Which of 10 crystals of four elements has a minimum optical phonon frequency of 44.72 cm⁻¹, within 3.00 cm⁻¹? To answer this, candidates are calculated one after another using SevenNet-0 in SevenNet. The candidates and their bulk modulus, as obtained in earlier calculations, are tabulated below.

| candidate | structure | bulk modulus (GPa) |
|---|---|---|
| ZrCoBC | P4/nmm | 228 |
| InB3Sb2P2 | R3m | 87 |
| CoPtIr2Si4 | Pm | 171 |
| YScInN3 | P3m1 | 151 |
| ZrHf2CN2 | Imm2 | 242 |
| In5SbAs2P2 | R3m | 42 |
| Ti2IrRuO8 | Cmm2 | 222 |
| ZrHfCo4Si4 | C2/m | 174 |
| Na2CdFeAs2 | P-4m2 | 24 |
| In4CdSb4S | R3m | 37 |

The choice is guided by earlier results for crystals of four elements, in which a higher bulk modulus usually accompanies a higher minimum optical phonon frequency.

The first candidate is ZrHf2CN2, whose minimum optical phonon frequency comes out at 99.08 cm⁻¹.

This is too high, so a crystal with a lower bulk modulus comes next: InB3Sb2P2, whose bulk modulus is 87 GPa. It gives 43.51 cm⁻¹.

The result is within tolerance of the target, which identifies this as the crystal sought.